Problem: which of 17 crystals of space group P4/mmm has a band gap of 0.48 eV, within 0.09 eV? I calculate the band gap with PBE+U in SIESTA 5.4.2, one candidate at a time.

Here is the mean nearest-neighbour distance of each candidate as known from earlier calculations.

```
candidate,mean nearest-neighbour distance (Å)
Ba3Ti2SnO9,2.1928
SrCaHf2O6,2.2275
Cs2CuBiF6,2.4235
Ti2Ge3SnO9,2.1100
Ba3HfTi2O9,2.1926
Sr3HfTi2O9,2.1534
Sr2ZrTiO6,2.1785
Sr2HfTiO6,2.1621
Cs2SrV4O12,1.9183
Ba2HfPbO6,2.2884
Cs2CuSbF6,2.3796
Cs2BaV4O12,1.9308
Sr3Ti2PbO9,2.1626
SrCaTi2O6,2.1223
Sr3ZrTi2O9,2.1549
Ti2SnPb3O9,2.1608
Cs2CaV4O12,1.9081
```

I choose using a trend from earlier results for crystals of space group P4/mmm: where the mean nearest-neighbour distance is larger, the band gap is mostly smaller.

For Ti2SnPb3O9, my first candidate, I obtain 2.10 eV.

To bring the value down I need a larger mean nearest-neighbour distance, so I calculate Cs2CuBiF6 (2.4235 Å) and find 0.49 eV.

That is within tolerance: 0.49 eV for Cs2CuBiF6. I made two runs to get here.